Searching crystals that contain lutetium for a crystal with the volume per atom I need

Among 16 crystals that contain lutetium, I looked for one with a volume per atom of 27.44 Å³ (within 0.50 Å³), calculating the candidates one after another with r2SCAN in VASP.

The mean atomic mass, known beforehand for all candidates, is given in the table below.

| candidate | structure | mean atomic mass (u) |
|---|---|---|
| Lu3YNi4Sb4 | P-43m | 111.3 |
| Lu2InNi2 | P4/mbm | 116.4 |
| LuNiSb | half-Heusler | 118.5 |
| Lu2Co3Ru3B4 | Cmmm | 72.8 |
| LuMn4Al8 | I4/mmm | 47.0 |
| LuCuSn | P6_3mc | 119.1 |
| LuNiBi | half-Heusler | 147.5 |
| Lu2ScNbO7 | Cm | 54.5 |
| LuYScAlO6 | R3 | 43.2 |
| LuNbPb2O6 | P4/mmm | 77.8 |
| LuScTa2O8 | C2 | 59.2 |
| LuZrHf2 | Pmm2 | 155.8 |
| LuTaO4 | C2/m | 70.0 |
| LuTe | rock salt | 151.3 |
| LuB2 | P6/mmm | 65.5 |
| LuInO3 | R-3 | 67.6 |

Earlier results for crystals that contain lutetium show that those with a higher mean atomic mass mostly have a larger volume per atom, which helps guide the choice of the next candidate. The search begins with LuMn4Al8, for which the volume per atom is 14.14 Å³. The result is too low, so a crystal whose mean atomic mass is higher comes next. That is LuTe (151.3 u), which gives 27.16 Å³. That matches the target of 27.44 Å³, and the search ends after two runs.